## Share of Te replaced by Se required for a target volume per atom in ZnBeTe2 (R3m)

For ZnBeTe2 (R3m), the share of Te replaced by Se is varied until the volume per atom is within 0.30 Å³ of 20.57 Å³. The runs use r2SCAN+D3(BJ)-ATM+SOC in the unnamed code. The available settings are limited to 0, 33.3, 50, 83.3 and 100 %.

At 50 %, the first calculation gives 22.42 Å³. Since the result is too high and the direction of change is unknown from one point, a run at 0 % is added. It yields 25.24 Å³.

A straight line through the last two runs reaches the target at about 83 %. The nearest available setting is 83.3 %, which gives 20.62 Å³. With this result the target of 20.57 Å³ is met within the tolerance, after three runs in total.